Finding a crystal with a given width of the top valence band among crystals that contain bromine

Among 11 crystals that contain bromine, one with a width of the top valence band of 1.04 eV, within 0.07 eV, was to be found. Candidates were calculated one at a time with PBE in the unnamed plane-wave code. The volume per atom of each candidate is known from earlier calculations and is listed below.

| candidate | structure | volume per atom (Å³) |
|---|---|---|
| NaBr | rock salt | 27.5 |
| BeBr2 | fluorite | 22.7 |
| Cs2AgBiBr6 | Fm-3m | 37.8 |
| LiBr | rock salt | 20.9 |
| KBr | rock salt | 37.7 |
| CsBr | zinc blende | 68.7 |
| SrBr2 | anatase | 44.1 |
| RbBr | rock salt | 43.2 |
| CsPbBr3 | cubic perovskite | 43.3 |
| AgBr | rock salt | 24.9 |
| TlBr | CsCl type | 33.3 |

Among crystals that contain bromine, earlier results indicate that the width of the top valence band is mostly smaller where the volume per atom is larger. This served as a guide in the search.

The first calculation was done for CsBr and gave a width of the top valence band of 0.18 eV. Too low, so the search moved to a smaller volume per atom, choosing SrBr2 at 44.1 Å³. It gave 0.31 eV. To bring the result up, TlBr was taken next, as its volume per atom of 33.3 Å³ is smaller. It gave 1.68 eV. By a linear estimate through the last two results, the target lies at a volume per atom of about 38.3 Å³. Among the remaining candidates, Cs2AgBiBr6 is closest, at 37.8 Å³, and gave 1.05 eV. With this value the target of 1.04 eV is reached within the tolerance, and this crystal was taken as the answer after four runs.